**Finding a crystal with a target band gap among crystals that contain indium**

Our target is a band gap of 1.150 eV, with a tolerance of 0.070 eV, somewhere among 9 crystals that contain indium. We calculate the candidates one by one with r2SCAN+rVV10 in VASP 6.6.1. Before these calculations, the structures had been relaxed with PBEsol.

We already have the mean atomic mass for all candidates, as listed here.

| candidate | structure | mean atomic mass (u) |
|---|---|---|
| YbInAu2 | Heusler | 170.5 |
| Ca3In2As4 | Pnnm | 72.2 |
| InAg7S4 | C2/m | 83.2 |
| YGa2InN4 | Pmmm | 49.9 |
| ScGa2In3N6 | Cm | 51.1 |
| AlIn2Sb2As | Imm2 | 95.8 |
| Al3Ga2InP6 | Cm | 43.4 |
| YInO3 | R32 | 50.3 |
| In4SbAs3 | Cm | 100.7 |

In earlier results for crystals that contain indium, the band gap has mostly been smaller where the mean atomic mass is higher, so the mean atomic mass serves as a guide for picking candidates.

The first candidate is In4SbAs3, and its band gap comes out as 0.000 eV. Since the value is too low, we pick ScGa2In3N6, whose mean atomic mass is lower at 51.1 u. The calculation gives 1.138 eV. This crystal therefore meets the target of 1.150 eV, and the search is complete after two runs.